Target: a minimum direct gap of 1.759 eV ± 0.010 eV for MgZn2O3 (P-3m1). The setting varied is biaxial strain in the (0001) plane, and each run is a PBEsol calculation in VASP 6.6.1. The available settings are limited to 0, +1.5, +3 and +4.5 %.

A first calculation at 0 % returns 1.834 eV. The first run used a setting at one end of the available range, and its value was too high. Only settings on one side therefore remain, and the next is +1.5 %, which gives 1.758 eV. With 1.758 eV at +1.5 %, the condition is satisfied and the search ends after two runs. An interpolation between the calculated points places exactly 1.759 eV at about +1.48 %.